The question was which of 10 films with (001) faces would give an electron affinity of 3.891 eV, with a tolerance of 0.200 eV. Candidates were calculated one after the other with PBE in the unnamed plane-wave code.

Before the search began, we collected the mean nearest-neighbour distance of each candidate from earlier calculations, as shown in the table.

<table>
<tr><th>candidate</th><th>crystal structure</th><th>film</th><th>mean nearest-neighbour distance (Å)</th></tr>
<tr><td>MgO(001)</td><td>rock salt</td><td>17.0 Å</td><td>2.121</td></tr>
<tr><td>Zr3HfO8(001)</td><td>Immm</td><td>6.9 Å</td><td>2.006</td></tr>
<tr><td>RbF(001)</td><td>rock salt</td><td>14.4 Å</td><td>2.834</td></tr>
<tr><td>SiO2(001)</td><td>P4_2/mnm</td><td>6.7 Å</td><td>1.718</td></tr>
<tr><td>GaInO3(001)</td><td>C2/m</td><td>11.9 Å</td><td>1.915</td></tr>
<tr><td>BaF2(001)</td><td>Pnma</td><td>16.0 Å</td><td>2.610</td></tr>
<tr><td>AgP2(001)</td><td>P2_1/c</td><td>7.2 Å</td><td>2.269</td></tr>
<tr><td>Fe2TeO6(001)</td><td>P4_2/mnm</td><td>9.0 Å</td><td>1.885</td></tr>
<tr><td>LiBr(001)</td><td>rock salt</td><td>16.5 Å</td><td>2.675</td></tr>
<tr><td>TaInO4(001)</td><td>P2/c</td><td>5.2 Å</td><td>1.916</td></tr>
</table>

Earlier results for films with (001) faces showed that those with a larger mean nearest-neighbour distance mostly had a smaller electron affinity, and this guided the choice of candidates. The calculation for the first candidate, TaInO4(001), gave 4.281 eV. With the result too high, we chose MgO(001), whose mean nearest-neighbour distance of 2.121 Å was larger. Its calculation gave 1.595 eV. That was too low, so a crystal with a smaller mean nearest-neighbour distance came next: Zr3HfO8(001), whose mean nearest-neighbour distance was 2.006 Å. It gave 3.610 eV. No crystal was found. The guiding rule, together with the values obtained so far, narrowed the expected mean nearest-neighbour distance to the range from 1.916 Å to 2.006 Å, yet no candidate left untried lay within it. The nearest value came from Zr3HfO8(001), which gave 3.610 eV.